To identify a crystal with an elastic constant C11 of 98.8 GPa (tolerance 10.0 GPa) among 17 crystals that contain germanium, PET-OMat-S calculations were run in UPET for one candidate at a time. Values of the volume per atom from earlier calculations are given for all candidates in the table that follows.

| candidate | structure | volume per atom (Å³) |
|---|---|---|
| Mn2CoRuGe2 | P-6m2 | 13.237 |
| CoW2Si3Ge3 | I4mm | 14.071 |
| SiGe4SnN8 | R3m | 10.480 |
| GeSnN2 | R-3m | 12.629 |
| NbCo6Si2Ge4 | P-6m2 | 12.654 |
| GeO2 | R32 | 19.371 |
| ZrNbSiGe | R3m | 18.825 |
| Co3Ni4Ge4 | P3m1 | 12.371 |
| Ge4SnC3 | P3m1 | 16.107 |
| SiGe4Sn | P3m1 | 25.201 |
| W6Si2Ge | P-62m | 15.146 |
| MnNiAgGe | F-43m | 14.518 |
| GePbTeS | R3m | 28.177 |
| NiIrGe | P6_3/mmc | 13.650 |
| Ru4Ge3C | R3 | 13.794 |
| VCo6Si3Ge3 | P6mm | 12.272 |
| LaCoAuGe2 | I-4m2 | 19.438 |

Among crystals that contain germanium, earlier results showed that the elastic constant C11 was mostly lower where the volume per atom was larger, and candidates were chosen accordingly.

A first calculation for Ru4Ge3C yielded an elastic constant C11 of 262.0 GPa. As the last result was too high, the search moved to a larger volume per atom and took LaCoAuGe2 (19.438 Å³), giving 158.0 GPa. The value was above the target. A crystal with a larger volume per atom, SiGe4Sn at 25.201 Å³, was calculated next and yielded 104.2 GPa. With this result, the crystal that was looked for had been found.